This section looks for the biaxial strain in the (0001) plane at which the mean nearest-neighbour distance of Si7C (R3) comes to 2.0821 Å (to within 0.0020 Å). The calculations use PBEsol in VASP. Runs are possible at -0.8, 0, +0.8 and +1.6 % and at no other settings.

The first run, at +0.8 %, gives 2.0867 Å. So far the result is too high. Given that stretching a crystal usually moves its atoms apart, the setting on the side indicated is -0.8 %, and it yields 2.0700 Å. The last two points, joined by a straight line, reach the target at about +0.36 %. The closest available setting, 0 %, gives 2.0784 Å. The search ends without a setting that fits. Between 0 % and +0.8 %, which sit next to each other among the available settings, the results bracket 2.0821 Å but both miss the tolerance. The nearer one is 0 %, giving 2.0784 Å, and a straight-line estimate places the target at about +0.36 %.